The aim of this part of the work was to locate the pressure for which the density of B2AsN (P-4m2) equals 4.896 g/cm³ within a tolerance of 0.009 g/cm³. The calculations were carried out with B3PW91 in VASP. Since runs are possible only at 0, 2, 4 and 8 GPa, the answer is restricted to these values.

At 0 GPa, the initial run gives 4.834 g/cm³. It is known that pressure raises the density. As the current result was too low, this pointed to 4 GPa as the next setting, and the run there gave 4.925 g/cm³. The straight line defined by the last two results crosses the target at approximately 2.7 GPa, so the next run was made at 2 GPa, the nearest available setting. It yields 4.880 g/cm³. The search closed without success. Of the two adjacent settings 2 GPa and 4 GPa, whose results enclose the target of 4.896 g/cm³, 2 GPa comes nearer with 4.880 g/cm³, but still lies outside the tolerance, as does the other. Interpolating linearly between them gives about 2.7 GPa for the target.